**Search over pressure for a target volume per atom in AlRh (CsCl type)**

This section determines the pressure that gives AlRh (CsCl type) a volume per atom of 12.71 Å³, within 0.02 Å³, from PBEsol calculations in VASP. The available settings are limited to 0, 2.5, 5 and 7.5 GPa.

Our starting point is 0 GPa, with a result of 13.12 Å³. The current value is too high. Since pressure lowers the volume per atom, the next run uses 2.5 GPa and gives 12.97 Å³. A linear estimate from the last two runs places the target near 6.8 GPa. We run the closest available setting, 7.5 GPa, and obtain 12.70 Å³. The result meets the target of 12.71 Å³ within the tolerance, so the search stops after three runs.